### Searching films with (11-20) faces for a given surface energy

Target: a surface energy of 1.31 J/m², give or take 0.04 J/m². Candidates: 12 films with (11-20) faces. Method: MACE-MPA-0+D3(BJ) in MACE 0.3.16, one crystal per run. From earlier calculations, the mean nearest-neighbour distance of each candidate is already known:

```
candidate	crystal structure	film	mean nearest-neighbour distance (Å)
InCuO2(11-20)	P6_3/mmc	5.0 Å	1.90
LaLuO3(11-20)	P3m1	5.6 Å	2.17
SrMg2CO(11-20)	P3m1	7.5 Å	2.14
ZnHgSeS(11-20)	R3m	8.1 Å	2.39
MgZnO2(11-20)	P3m1	8.2 Å	1.94
ZnSe(11-20)	R3m	8.0 Å	2.41
AlAs(11-20)	wurtzite	6.0 Å	2.43
Al3As2P(11-20)	P3m1	8.0 Å	2.38
LaMg2TaO6(11-20)	R-3	5.6 Å	1.95
GaInN2(11-20)	R3m	5.1 Å	1.94
ZnGeN2(11-20)	R3m	8.0 Å	1.86
La2SO2(11-20)	P-3m1	6.0 Å	2.44
```

Among films with (11-20) faces, a larger mean nearest-neighbour distance has mostly gone with a lower surface energy in earlier results, so the search uses that.

1. The first crystal calculated is LaMg2TaO6(11-20). Result: 1.13 J/m².
2. Below target. Next is ZnGeN2(11-20), with a smaller mean nearest-neighbour distance of 1.86 Å. Result: 1.43 J/m².
3. The last two results, on a straight line, point to a mean nearest-neighbour distance of about 1.90 Å. InCuO2(11-20) is closest with 1.90 Å and gives 1.15 J/m².

So this is where the search stops. Going by the results so far and the rule we used to pick candidates, the crystal we want should have a mean nearest-neighbour distance between 1.86 Å and 1.90 Å. None of the untried candidates falls in that range. The closest we got was ZnGeN2(11-20)'s, at 1.43 J/m².